The formation energy of crystals that contain aluminium and the choice of one crystal to match a target

Out of 10 crystals that contain aluminium, the aim was to find one with a formation energy of -3.407 eV/atom, allowing 0.090 eV/atom. Candidates were calculated one after another with LDA in SIESTA. From earlier calculations, the mean nearest-neighbour distance was available for all candidates, as shown here.

```
candidate           mean nearest-neighbour distance (Å)
HfAlCoCu (Pmm2)                                   2.430
TiAl (P-3m1)                                      2.750
CaHfAl2O6 (P4/mmm)                                1.942
NaAlS2 (I-42d)                                    2.371
AlIn5Sb4As2 (Cm)                                  2.644
AlGaBi2 (P3m1)                                    2.730
NbAlRu2 (P4/mmm)                                  2.628
AlInSe2 (Cm)                                      2.478
Al3B5Sb8 (Imm2)                                   2.291
Y3Sc3AlN7 (R3m)                                   2.254
```

Among crystals that contain aluminium, earlier results showed that the formation energy was mostly higher where the mean nearest-neighbour distance was larger. The search followed this trend.

We began with Y3Sc3AlN7 and obtained -2.263 eV/atom. Being too high, the result led to the choice of CaHfAl2O6, a crystal with a smaller mean nearest-neighbour distance of 1.942 Å, which yielded -3.464 eV/atom. This crystal fell within the tolerance, so the search was complete after two runs.